Which of the crystals that contain arsenic has the wanted volume per atom?

Which of 9 crystals that contain arsenic has a volume per atom of 24.39 Å³, within 0.40 Å³? We calculate the volume per atom for one candidate at a time with PET-MAD-S 1.6 in UPET.

The mean atomic mass needs no new calculation. The values for all candidates are these:

```
candidate	structure	mean atomic mass (u)
In6AsP5	Cm	76.6
BaSn2AsP	P4mm	96.1
AlIn2AsN4	I-42m	48.4
Al4SbAsP2	R3m	45.8
AlIn5As2P4	Cm	72.9
MgIn2SnAs4	Aem2	84.0
In4SbAs2N	Cm	93.1
GaIn5Sb3As3	Pm	102.8
CuAsS2	Pnma	50.6
```

Within crystals that contain arsenic, earlier results show the mean atomic masses and volumes per atom mostly rising together, with a higher mean atomic mass usually meaning a larger volume per atom. This is what guides our choice.

1. We start with CuAsS2, which gives 19.84 Å³.
2. Since this falls short, the next candidate should have a higher mean atomic mass. We take In6AsP5, with 76.6 u, and get 26.16 Å³.
3. A straight line through the last two results puts the target at a mean atomic mass of about 69.3 u. Of the candidates left, AlIn5As2P4 comes nearest (72.9 u), and it gives 25.66 Å³.

The results so far and the rule that guided the search indicate that the crystal we are after should have a mean atomic mass between 50.6 u and 72.9 u. None of the untried candidates falls in that range, so the search ends here without a match. The closest result was that of AlIn5As2P4, at 25.66 Å³.